Among 10 crystals of space group P6_3mc, I looked for one with a transverse speed of sound of 3.430 km/s, within 0.060 km/s. I calculated the transverse speed of sound with PBEsol in the unnamed plane-wave code, one candidate at a time. Here are the candidates with their mean nearest-neighbour distance, as found in earlier calculations:

| candidate | mean nearest-neighbour distance (Å) |
|---|---|
| LiLaGe | 2.80 |
| GeSn2C | 2.32 |
| LiYGe | 2.69 |
| CaAlAsO | 2.08 |
| CaGaAsO | 2.12 |
| LiScGe | 2.59 |
| MgZn2O3 | 1.97 |
| LaAuSi | 2.74 |
| CaCuBi | 2.82 |
| WSiC2 | 1.93 |

I chose candidates using a trend from earlier results for crystals of space group P6_3mc. Within this group, a larger mean nearest-neighbour distance is mostly accompanied by a lower transverse speed of sound. I started with WSiC2, whose transverse speed of sound came out as 3.680 km/s. That is too high, so I moved to a crystal with a larger mean nearest-neighbour distance: CaAlAsO, at 2.08 Å. It gave 3.461 km/s. That matches the target of 3.430 km/s within the tolerance, which makes this crystal the one sought. The search took two runs.